## Matching a wanted band gap within crystals of space group P-43m that contain sulfur

This section looks for a band gap of 1.7 eV, within 0.1 eV, among 11 crystals of space group P-43m that contain sulfur. We compute the band gap of each candidate separately, with GLLB-SC in GPAW 26.7.0. The crystal structures had been relaxed with PBE before these calculations.

The mean atomic mass of each candidate is already known. The table lists it.

| candidate | mean atomic mass (u) |
|---|---|
| Zn4TeS3 | 60.7 |
| Cd4Te3S | 108.1 |
| TaCu3S4 | 62.5 |
| Zn4Te3S | 84.5 |
| Mg3CdS4 | 39.2 |
| Cd4Se3S | 89.8 |
| Be4Se3S | 38.1 |
| Cd4SeS3 | 78.1 |
| MgCd3S4 | 61.2 |
| Be4SeS3 | 26.4 |
| Cd4TeS3 | 84.2 |

For crystals of space group P-43m that contain sulfur, a higher mean atomic mass mostly goes with a smaller band gap. The search uses this trend to pick candidates.

The search begins with MgCd3S4, which gives a band gap of 3.1 eV. The value exceeds the target. A higher mean atomic mass is called for. Cd4Se3S has 89.8 u and gives 1.5 eV. The last two results define a straight line. It meets the target at a mean atomic mass of about 86.2 u. Zn4Te3S, at 84.5 u, is nearest among those left. It yields 1.7 eV. The crystal matches the target within the tolerance. The search ends.